The biaxial strain in the (0001) plane at which WMoS4 (P-6m2) attains a given density

For WMoS4 (P-6m2), the aim is a density of 6.27 g/cm³, within 0.03 g/cm³, by adjusting the biaxial strain in the (0001) plane. Each run is calculated with PET-OMat-S+D3(BJ) in UPET 0.3.1. Runs could be performed at -3, -1.5, 0, +1.5 and +3 % and at no other settings.

The initial run at 0 % yields 6.43 g/cm³.
The value so far is too high. Since stretching a crystal usually lowers its density, the next setting is +1.5 %, which gives 6.28 g/cm³.
The search thus ends after two runs, the target of 6.27 g/cm³ being met within the tolerance.